### MgSiN2 (I-42d): finding the strain along [110] under uniaxial stress that gives the wanted minimum optical phonon frequency

I wanted the strain along [110] under uniaxial stress at which MgSiN2 (I-42d) has a minimum optical phonon frequency of 286.27 cm⁻¹, to within 1.00 cm⁻¹. To find it, I ran PET-OMAD-S+D3(BJ) in UPET 0.3.1. I have 0, +1, +2 and +3 % to choose from when setting up runs, and nothing in between.

The first run, at 0 %, gives 293.44 cm⁻¹. Since the starting setting was already an extreme one and the result was too high, I could only move in one direction. The next run, with +1 %, gives 286.07 cm⁻¹. The target of 286.27 cm⁻¹ is met within the tolerance, and the search stops.